# Finding a crystal of the required mean nearest-neighbour distance among crystals that contain calcium

Which of these 13 crystals that contain calcium comes to a mean nearest-neighbour distance of 2.2102 Å within 0.0400 Å? Candidates are taken one at a time, with LDA calculations in GPAW 26.7.0.

For guidance, the known mean atomic mass of each candidate:

```
candidate                  mean atomic mass (u)
K2CaH4 (I4/mmm)                              17
CaMoO4 (I4_1/a)                              33
CaGaGeH (P3m1)                               46
CaTi2PbO6 (I-42m)                            44
Ca4SiIBr3 (P-43m)                            62
CaBe2As2 (P-3m1)                             42
CaCuH3 (cubic perovskite)                    21
CaRu2Ge2 (I4/mmm)                            77
BaCa2Bi2 (P-3m1)                            127
Ca2AsI (R-3m)                                70
CaC2 (I4/mmm)                                21
CaTiO3 (cubic perovskite)                    27
CaHfH6 (C2/m)                                28
```

As a guide: in earlier results for crystals that contain calcium, a higher mean atomic mass usually came with a larger mean nearest-neighbour distance.

1. A first run on CaC2 returns a mean nearest-neighbour distance of 1.6741 Å.
2. Below target, hence a candidate with a higher mean atomic mass: Ca4SiIBr3, with 62 u, giving 2.9081 Å.
3. Linear estimate from the last two results: a mean atomic mass of about 39 u. The closest remaining candidate is CaBe2As2, at 42 u, which gives 2.4103 Å.
4. On a straight line through the last two results, the target would lie at a mean atomic mass of roughly 34 u. Among the remaining candidates CaMoO4 comes closest, with 33 u. It gives 1.8580 Å.

Search ended with nothing in range. To reach 2.2102 Å, the crystal would need a mean atomic mass somewhere between 33 u and 42 u, judging by the results so far and the rule we have followed. No untried candidate falls there. Best result: 2.4103 Å, for CaBe2As2.